The minimum direct gap of Si2GeO6 (C222) is to be brought to 4.539 eV, within 0.010 eV, by choosing the pressure. The calculations use GPAW 26.7.0 with PBE. Calculations can be done at 0, 2, 4, 6 and 8 GPa and at no other setting.

At 2 GPa, the first run gives 4.458 eV.
With the value too low and the direction unknown after one run, the next run is at 4 GPa. It yields 4.537 eV.
This is within the tolerance, and the search ends.